### Searching crystals of space group R3m for a wanted transverse speed of sound

The target was a transverse speed of sound of 2.51 km/s, within 0.03 km/s. The candidates were 11 crystals of space group R3m. I calculated one at a time, with Stillinger-Weber in LAMMPS 22 Jul 2025. These are the volumes per atom from earlier calculations, one per candidate.

| candidate | volume per atom (Å³) |
|---|---|
| ZnCd4Te5 | 32.73 |
| Hg4Te2SeS | 29.92 |
| Cd5Hg2S7 | 24.92 |
| Cd4HgTe5 | 33.92 |
| Cd8Te3Se4S | 29.55 |
| Zn5Cd2Te7 | 29.88 |
| Zn5Cd2S7 | 21.13 |
| Zn3Hg2SeS4 | 22.43 |
| ZnCd3Te3S | 30.03 |
| Cd5Te2SeS2 | 28.82 |
| Zn5Cd2Se7 | 24.08 |

Among crystals of space group R3m, a larger volume per atom mostly goes with a lower transverse speed of sound. That guides the choice here. The first run was for ZnCd4Te5. It gave a transverse speed of sound of 1.85 km/s. The result was below the target. So I went to a smaller volume per atom and chose Cd5Hg2S7 (24.92 Å³). That gave 2.52 km/s. Cd5Hg2S7 comes out at 2.52 km/s, which meets the target. That took two runs.